A numerical search through crystals of space group Im-3m for a wanted shear modulus

Aim: a crystal among 14 crystals of space group Im-3m with a shear modulus of 125 GPa, within 5 GPa. Method: PET-OMAD-S in UPET, one candidate at a time. Known values of the mean nearest-neighbour distance, from earlier calculations, for each candidate:

```
candidate	mean nearest-neighbour distance (Å)
Al3GaIr4	2.5948
Sc4CuRu3	2.7477
AlRu4Si3	2.5256
K3W4O12	2.0719
Al4CoOs3	2.5642
Li3LaAg4	2.9504
Sr3Ca4La	3.8250
SrCa4La3	3.7012
Sc4Ag3Rh	2.8797
Te3Se	3.0609
TiRu4Si3	2.5413
Cs4IBr3	3.7370
Al4CoRu3	2.5476
VRh12Sb3	2.6917
```

In earlier results for crystals of space group Im-3m, the ones with a larger mean nearest-neighbour distance have mostly shown a lower shear modulus. This guides which candidate I try next.

For the first candidate, Al4CoOs3, the result is 112 GPa. Too low. The next candidate has a smaller mean nearest-neighbour distance: AlRu4Si3 (2.5256 Å). The result is 114 GPa. The value is below the target. I move to K3W4O12, whose mean nearest-neighbour distance is smaller (2.0719 Å), and obtain 127 GPa. With this crystal the target is met, and I end the search after three runs.